**Search over pressure for a target volume per atom of SiO2 (Pbcn)**

At which pressure does the volume per atom of SiO2 (Pbcn) reach 7.67 Å³, within 0.01 Å³? PBEsol calculations in the unnamed code are used to find out. No settings other than -2, -1, 0, 0.3, 0.7, 1.5, 3, 5 and 7.5 GPa can be run.

The first run, at 0 GPa, gives 7.71 Å³.
The value so far is too high. Since pressure lowers the volume per atom, the next run uses 0.7 GPa, which gives 7.69 Å³.
A straight line through the last two results puts the target near 1.40 GPa. We run the nearest available setting, 1.5 GPa, and get 7.67 Å³.
With the result this close to 7.67 Å³, within the tolerance, no further runs are needed. The search took three runs.

All runs described above are listed below in the order they were made.

| pressure (GPa) | volume per atom (Å³) |
|---|---|
| 0 | 7.71 |
| 0.7 | 7.69 |
| 1.5 | 7.67 |